## Choice of strain along [0001] under uniaxial stress for a target mean nearest-neighbour distance in GaAlN2 (P3m1)

Task: find the strain along [0001] under uniaxial stress that brings the mean nearest-neighbour distance of GaAlN2 (P3m1) to 1.8975 Å (tolerance 0.0010 Å). Method: PBEsol, program: VASP 6.6.1. Only the following settings are available for calculation: -2.4, -1.2, 0, +1.2 and +2.4 %.

The search begins at 0 %, where the value is 1.9088 Å. The value so far is too high. Since stretching a crystal usually moves its atoms apart, the next run uses −2.4 %. It gives 1.8978 Å. The result lies within the tolerance, and the search stops here, after two runs.